### Matching a wanted formation energy within crystals that contain tin

We search 12 crystals that contain tin for a formation energy of −2.3405 eV/atom, within 0.0800 eV/atom, calculating one candidate after another with SevenNet-0 in SevenNet.

We already have the volume per atom for all candidates from earlier calculations. Here they are.

```
candidate	volume per atom (Å³)
Ti6AlSn (P-6m2)	17.41
HfSiGeSnO8 (I-4m2)	11.51
Si2GeSn3Se12 (P1)	30.08
Ba3ZrSn2O9 (P4/mmm)	14.94
PtSnS4 (Imma)	23.22
BaAl2SnO6 (I-42m)	11.41
Si2Ge3Sn (Imm2)	24.07
Ca2IrSnO6 (P4/mmm)	12.96
Sn4SeS3 (Pm-3m)	25.73
ZnAg2SnS4 (I-42m)	23.67
CdSnO2 (Pmn2_1)	16.24
Ba3Ru2SnO9 (P-3m1)	13.94
```

Earlier results for crystals that contain tin show that those with a larger volume per atom mostly have a higher formation energy. We use this to choose the next candidate. We start with Sn4SeS3: −0.4035 eV/atom. Too high, which points to a smaller volume per atom. Ca2IrSnO6, at 12.96 Å³, gives −1.7664 eV/atom. That is too high, so the next pick has a smaller volume per atom: BaAl2SnO6, at 11.41 Å³. It gives −2.3527 eV/atom. The search stops with this crystal, since it is the one we were looking for.